For ZnS (wurtzite), we look for the strain along [0001] under uniaxial stress at which the maximum zone-centre phonon frequency without LO shift comes to 341.96 cm⁻¹ within 0.50 cm⁻¹. All runs use PBEsol and are done in VASP. Runs can be done at -1, -0.5, 0, +0.5 and +1 %, but not at any setting in between or beyond.

We start at 0 % and get 337.05 cm⁻¹. That is too low, and one run does not show which way to go, so a second run is made at -1 %. It gives 341.68 cm⁻¹. This lies within the tolerance, and we stop here after two runs.